# Finding the uniaxial strain along x that gives GaCuSe2 (chalcopyrite) a chosen pressure

The question here is which uniaxial strain along x sets the pressure of GaCuSe2 (chalcopyrite) to 2.25 GPa, within 0.09 GPa, and we answer it with PBEsol calculations in the unnamed code. The available settings are -3, -2.25, -1.5 and -0.75 %, and no others.

The first run, at -0.75 %, gives 0.54 GPa.

The value so far is too low. Since stretching a crystal lowers the pressure in it, the next run moves to -1.5 %, which gives 1.10 GPa.

The last two runs, joined by a straight line, point to about -3.04 %. At -3 %, the nearest available setting, the result is 2.30 GPa.

The value falls within the tolerance, and the search concludes here.